We look for the pressure at which Pt (fcc) has an elastic constant C11 of 328.0 GPa, within 3.0 GPa, and run PET-OMAD-S calculations in UPET 0.3.1 to find it. A run is possible at 0, 2.5, 5 and 10 GPa, and at no setting in between or beyond.

The search begins at 0 GPa, which gives 296.9 GPa. The search opens at the extreme setting, and the result falls short of the target. Settings on one side are all that is left, and the next run, at 2.5 GPa, yields 313.6 GPa. From a linear estimate through the last two points, the target lies near 4.7 GPa. We take 5 GPa, the nearest setting, and get 328.9 GPa. With this result inside the tolerance, the search is complete.